Control of the lattice parameter c of Sc2Ge2Te3S2 (Cm) through the pressure

I searched for the pressure at which the calculated lattice parameter c of Sc2Ge2Te3S2 (Cm) equals 8.7595 Å within 0.0100 Å. All runs used PET-OMAD-S in UPET 0.3.1. Only a fixed set of settings could be run, namely 0, 1.5, 3 and 6 GPa.

The first run, at 0 GPa, gave 8.8475 Å. The last result was too high, and because pressure usually shortens the lattice parameters, the following run used 3 GPa. It returned 8.6876 Å. From a straight line through the previous two runs, I estimated about 1.7 GPa. The nearest setting available was 1.5 GPa, where the value came out as 8.7619 Å. With this value inside the tolerance, I ended the search, having made three runs.